Among 10 crystals of space group R-3 that contain fluorine, we look for one with a maximum zone-centre phonon frequency without LO shift of 560.8 cm⁻¹ ± 3.0 cm⁻¹. Candidates are calculated one by one with PBE in Quantum ESPRESSO 7.5.

Already known for every candidate is its mean atomic mass:

```
candidate  mean atomic mass (u)
CsSbF6                     46.1
BaSnF6                     46.3
RbAsF6                     34.3
CaSnF6                     34.1
NaAsF6                     26.5
CsBiF6                     57.0
KAsF6                      28.5
LiAsF6                     24.5
CaPdF6                     32.6
CaPtF6                     43.6
```

Guide: among crystals of space group R-3 that contain fluorine, earlier results link a higher mean atomic mass with a lower maximum zone-centre phonon frequency without LO shift in most cases. CsBiF6 is calculated first and gives 509.7 cm⁻¹. Since the value is too low, the next candidate has a lower mean atomic mass: CsSbF6, with 46.1 u. Result: 593.4 cm⁻¹. Too high, so next a crystal with a higher mean atomic mass: BaSnF6, at 46.3 u. It gives 563.1 cm⁻¹. This is the crystal sought, and the search stops here after three runs.